## The strain along [010] under uniaxial stress at which TiTa2VC4 (C2/m) reaches a set transverse strain

This section looks for the strain along [010] under uniaxial stress that gives TiTa2VC4 (C2/m) a transverse strain of −0.550 %, within 0.060 %. All runs use PBEsol in GPAW 26.7.0. Calculations are available only at -2.4, -1.2, +1.2 and +2.4 %.

At −1.2 %, the first run gives 0.288 %.

A result that is too high calls for a change of setting. The change is chosen because a crystal that is stretched in one direction usually shrinks across it. +2.4 % is taken next. It yields −0.540 %.

The target of −0.550 % is reached within the tolerance. The search ends after two runs.